**Setting the mean nearest-neighbour distance of InCuO2 (R-3m) through the thickness of a film with (11-20) faces**

You want to know what thickness of a film with (11-20) faces brings the mean nearest-neighbour distance of InCuO2 (R-3m) to 1.8960 Å, give or take 0.0008 Å. I find out with PBEsol in VASP 6.6.1. I can run the calculations at 5, 6.6, 8.3 and 9.9 Å and at no other settings.

The first run, at 5 Å, gives 1.8829 Å. A value below the target came from the very first run, which used an extreme setting. Only the settings on the opposite side are left, and 6.6 Å is tried next, giving 1.8942 Å. The value moves toward the target without reaching it, so I go on to 9.9 Å and get 1.8990 Å. The target sits between what 6.6 Å and 9.9 Å give. I run 8.3 Å, between them, which gives 1.8961 Å. That result is close enough to 1.8960 Å, and the search ends after four runs.